The aim is the biaxial strain in its plane at which GeSb2Te2Se2 (single layer) has a band gap of 0.62 eV, to within 0.02 eV. Calculations use GLLB-SC in GPAW 26.7.0. The calculations start from structures already relaxed with rev-vdW-DF2. The choice is limited to 0, +1.2, +2.4 and +3.6 %, since calculations are possible at these settings and at no others.

At +3.6 %, the first calculation gives 0.44 eV. The opening run, at the extreme setting, gave a value below the target. That leaves settings on a single side, and +1.2 % came next, with a result of 0.76 eV.

The last two runs, joined by a straight line, point to about +2.2 %. At +2.4 %, the nearest available setting, the result is 0.61 eV. This is within the tolerance. The search is complete after three runs.